The mean nearest-neighbour distance of WSe2 (P6_3/mmc) as a function of shear strain between [1-100] and [11-20]

We determine the shear strain between [1-100] and [11-20] at which the mean nearest-neighbour distance of WSe2 (P6_3/mmc) reaches 2.520 Å, within 0.001 Å, using r2SCAN+rVV10 calculations in VASP. Calculations are available only at 0, +2.25, +4.5 and +6.75 %.

The calculation at +4.5 %, the starting point, gives 2.513 Å. This is below the target, and a single run does not show which way to move, so a second run is made at +2.25 %. It gives 2.521 Å.

The result meets the target of 2.520 Å within the tolerance, ending the search after two runs. By interpolating between the runs, we estimate that exactly 2.520 Å corresponds to about +2.53 %.